At what biaxial strain in the (001) plane does the mean nearest-neighbour distance of ZrHfGe2O8 (I-4) reach 1.821 Å, to within 0.001 Å? We answer this with calculations using MACE-MPA-0+D3(BJ) in MACE. We can carry out runs at -3, -2, -1 and 0 % and at no other settings.

Our first calculation is made at -2 %. It gives 1.830 Å.

So far the value is too high. Physics gives a clear hint here: stretching a crystal usually moves its atoms apart. Following that hint, we move to -3 % and obtain 1.821 Å.

This meets the tolerance, and no further runs are needed.